**Control of the lattice parameter c of ScGaO3 (R32) through the share of Ga replaced by Al**

Using PBEsol in VASP, we searched for the share of Ga replaced by Al at which ScGaO3 (R32) has a lattice parameter c of 13.8812 Å, within 0.0200 Å. Only 0, 25, 50, 75 and 100 % are available as settings for the runs.

A first calculation at 100 % yields 13.5653 Å.

The result of the first run was too low. That run used a setting at the end of the range, so only one side was left to search. With 50 %, the value was 13.7431 Å.

A straight line through the last two runs points to about 11 %. The run at 0 %, the nearest setting, gives 13.9290 Å.

Between 0 % and 50 % the result crosses the target, so the next setting is 25 %. It gives 13.8438 Å.

The target of 13.8812 Å lies between the results for 0 % and 25 %. These settings are neighbours. Neither result is within the tolerance, so the search ends without a match. The closest result, 13.8438 Å, came from 25 %. Interpolating linearly between the two gives about 14 %.